**Finding the biaxial strain in the (0001) plane that gives CuAu2Sn3 (P6_3/mmc) a chosen density**

We ask at which biaxial strain in the (0001) plane the density of CuAu2Sn3 (P6_3/mmc) reaches 10.698 g/cm³, within 0.010 g/cm³, and answer with r2SCAN calculations in VASP. The answer has to come from a fixed set of settings, because runs are possible only at -2.25, -1.5, -0.75 and 0 %.

A first calculation at 0 % gives 10.486 g/cm³.

So far the result is too low. We know that stretching a crystal usually lowers its density. This points us to -1.5 %, and the run there gives 10.691 g/cm³. That value lies close enough to the target, 10.698 g/cm³, and we stop after two runs.